## Strain along a shortest lattice vector under uniaxial stress as a handle on the minimum direct gap of ZrHfS4 (single layer)

What we want is the strain along a shortest lattice vector under uniaxial stress at which ZrHfS4 (single layer) has a minimum direct gap of 1.603 eV, give or take 0.004 eV. To find it, we run r2SCAN calculations in GPAW. For the structures, we used ones already relaxed with PBE, a separate method from the one used here. The runs available to us cover 0, +1.2, +2.4 and +3.6 %, and nothing in between.

The first run, at 0 %, gives 1.573 eV. Because the first run used an extreme setting and undershot, every remaining candidate lies on the same side. Next up is +2.4 %, and it comes out at 1.631 eV.

Put a straight line through the last two results and it crosses the target around +1.2 %. The closest setting on offer is +1.2 %, which gives 1.604 eV. That is within the tolerance, so we stop.